# Screening crystals that contain tin for a crystal with a given mean nearest-neighbour distance

We search among 12 crystals that contain tin for a crystal with a mean nearest-neighbour distance of 2.103 Å, within 0.050 Å. We calculate the mean nearest-neighbour distance for one candidate at a time with PBEsol in Quantum ESPRESSO. The candidates and their known mean atomic mass are as follows.

```
candidate,structure,mean atomic mass (u)
Ba3RuSn2O9,P-3m1,59.63
MgSnAs2,R3m,73.21
Ti4GeSnO12,C222,31.93
Si2SnPbO8,Pmmm,42.51
NaSn5,P-42_1m,102.76
Ca2Hf4ZnSnO12,Immm,58.51
SnSiO4,P4_122,35.13
Ta3Sn,Pm-3n,165.39
GeSn3,I-42d,107.19
SnSiO4,I-4,35.13
SnPb,R-3m,162.95
Zn2GeSnN4,Pc,47.27
```

Among crystals that contain tin, earlier results indicate that the mean atomic mass and the mean nearest-neighbour distance mostly rise together, with a higher mean atomic mass pointing to a larger mean nearest-neighbour distance. This guides the search.

1. The first candidate is GeSn3, whose mean nearest-neighbour distance comes out at 2.873 Å.
2. This is too high, so we turn to a crystal with a lower mean atomic mass: Si2SnPbO8, with a mean atomic mass of 42.51 u, gives 1.848 Å.
3. A straight line through the last two results puts the target at a mean atomic mass of about 58.60 u. Of the remaining candidates, Ca2Hf4ZnSnO12 comes closest (58.51 u) and gives 2.112 Å.

With this result inside the tolerance, the search identifies this crystal and concludes after three runs.